### Dependence of the density of states near the Fermi level of CoPSe3 (R-3) on pressure

To locate the pressure that brings the density of states near the Fermi level of CoPSe3 (R-3) to 0.311 states/eV per atom (tolerance 0.007 states/eV per atom), we carried out a series of rev-vdW-DF2 calculations with VASP. Calculations are available only at the following settings: 0, 2, 4 and 8 GPa.

An initial calculation at 0 GPa yields 0.246 states/eV per atom. The first run used the extreme setting and returned a value that was too low. This left settings on a single side of it, of which 4 GPa was tried next. The result was 0.315 states/eV per atom. The tolerance is thus satisfied, and the search terminates after two runs.